This entry determines the strain along [001] under uniaxial stress at which WO3 (ReO3 type) attains a maximum zone-centre phonon frequency without LO shift of 642.8 cm⁻¹, within a tolerance of 3.0 cm⁻¹. The calculations use PBEsol and were run in VASP. The available settings are restricted to -1.6, -0.8, 0, +0.8 and +1.6 %, and no intermediate values can be computed.

Starting at +0.8 %, one obtains 577.5 cm⁻¹. Being too low, this value calls for a second run, since the direction of change cannot be inferred from one result. At +1.6 % the value is 576.0 cm⁻¹. The last step went in the wrong direction, so the next run is made on the other side, at −0.8 %. It gives 608.9 cm⁻¹. Proceeding further in the same direction, the next run is made at −1.6 %. It gives 641.4 cm⁻¹. The result is thus close enough to the target, and the search is complete after four runs.